The task is to find the biaxial strain in the (0001) plane that brings the density of AlGe2SbTe5 (P3m1) to 5.95 g/cm³, within 0.01 g/cm³. Calculations with rev-vdW-DF2 in Quantum ESPRESSO answer it. We restrict the search to -2, -1, 0, +1 and +2 %, since the setup allows runs at these settings only.

We begin with a run at 0 %, which gives 6.05 g/cm³. The current value is too high, and stretching a crystal usually lowers its density. The next run therefore uses +1 % and returns 5.99 g/cm³. By a linear estimate, the target lies at about +1.7 %. The run at +2 %, the nearest available setting, gives 5.95 g/cm³. The result matches 5.95 g/cm³ within the tolerance, and the search stops after three runs.